Using SIESTA with PBE, we change the pressure for K4Cd2CS2 (P4/mmm) until its lattice parameter a lies within 0.0070 Å of 4.9466 Å. Runs can be done only at 0, 0.5, 1, 1.5 and 2 GPa.

The run at 0 GPa comes first and returns 5.0149 Å. The value so far is too high. Since pressure usually shortens the lattice parameters, the next setting is 1 GPa, which gives 4.9459 Å. The result is close enough to 4.9466 Å, and the search ends here. For exactly 4.9466 Å, interpolation between the runs suggests about 0.990 GPa.